Search over pressure for a specified maximum zone-centre phonon frequency without LO shift of ZrHfPb2O6 (P4/mmm)

We require the pressure that brings the maximum zone-centre phonon frequency without LO shift of ZrHfPb2O6 (P4/mmm) to 826.83 cm⁻¹ (tolerance 3.00 cm⁻¹). Runs were made with VASP at the PBEsol level. For this study, calculations are possible at 0, 3, 6 and 9 GPa and at no other setting.

At 0 GPa the result is 764.52 cm⁻¹. Starting from an extreme setting produced a value that is too low, so every remaining candidate lies on the opposite side. Running 3 GPa next yields 786.71 cm⁻¹.

A straight line through the last two runs suggests 8.4 GPa. The nearest setting that can be used is 9 GPa, giving 827.66 cm⁻¹. The value falls within tolerance, which concludes the search after three runs.